Finding the strain along [010] under uniaxial stress at which Ta3Nb2C5 (C2/m) reaches a target density

This section seeks the strain along [010] under uniaxial stress that brings the density of Ta3Nb2C5 (C2/m) to 11.97 g/cm³, within 0.01 g/cm³. The calculations are done with PET-OMAD-S in UPET 0.3.1. Only the settings -1, 0, +1 and +2 % were available for the runs.

A first run is made at 0 % and gives 11.93 g/cm³. It is known that stretching a crystal usually lowers its density. With the present value too low, the next run therefore uses -1 %, which yields 11.97 g/cm³. Here the tolerance is met, and the search stops after two runs in total.